Using PBE in the unnamed code, I compute the bulk modulus of one candidate after another among 9 crystals of space group P-6m2 until one is at 296.3 GPa to within 9.0 GPa.

Here is the volume per atom of each candidate, as known from earlier work:

| candidate | volume per atom (Å³) |
|---|---|
| TiNb3C2N2 | 10.7 |
| WMo3N4 | 10.1 |
| HfVN2 | 10.2 |
| HfNbN2 | 11.2 |
| ZnIn2GeO6 | 12.5 |
| LiY6In | 29.4 |
| HfTaN2 | 11.2 |
| NiRu3 | 13.2 |
| InCu2Sb | 19.4 |

I go by a trend among crystals of space group P-6m2: a larger volume per atom usually comes with a lower bulk modulus. I started with ZnIn2GeO6 and got 124.3 GPa. Too low. I moved to WMo3N4, whose volume per atom is smaller (10.1 Å³), and got 351.5 GPa. The linear estimate from the last two results is a volume per atom of about 10.7 Å³. The closest remaining candidate is TiNb3C2N2, at 10.7 Å³, which gives 290.4 GPa. That matches 296.3 GPa within tolerance, so I have my crystal.